This record asks which of 10 films with (11-20) faces that contain tellurium has a surface energy of 0.302 J/m², to within 0.010 J/m². The surface energy is calculated for one candidate at a time with CHGNet 0.3.0 in the chgnet package.

The candidates and their mean nearest-neighbour distances, as obtained in earlier calculations, are as follows:

\begin{tabular}{lrrr}
\hline
candidate & crystal structure & film & mean nearest-neighbour distance (Å) \\
\hline
Zn2CdTe3(11-20) & P3m1 & 6.7 Å & 2.648 \\
GaAuTeS(11-20) & R3m & 4.3 Å & 2.398 \\
SrPbTe2(11-20) & R-3m & 7.1 Å & 3.197 \\
MgCdTe2(11-20) & R3m & 7.0 Å & 2.744 \\
SnPbTeSe(11-20) & R3m & 4.4 Å & 2.822 \\
RbSmTe2(11-20) & R-3m & 4.6 Å & 3.167 \\
CdHgTeS(11-20) & P3m1 & 8.7 Å & 2.597 \\
SnPbTe2(11-20) & R-3m & 4.5 Å & 2.969 \\
Zn2BeTeSe2(11-20) & P3m1 & 9.9 Å & 2.342 \\
ZnHgTeSe(11-20) & R3m & 6.6 Å & 2.566 \\
\hline
\end{tabular}

The choice was guided by earlier results for films with (11-20) faces that contain tellurium: where the mean nearest-neighbour distance is larger, the surface energy is mostly higher as well.

The first candidate is Zn2CdTe3(11-20), with a surface energy of 0.074 J/m².

Too low. Moving to a larger mean nearest-neighbour distance, the search takes SrPbTe2(11-20), at 3.197 Å, which returns 0.303 J/m².

The result lies within the tolerance, which makes this the crystal being looked for.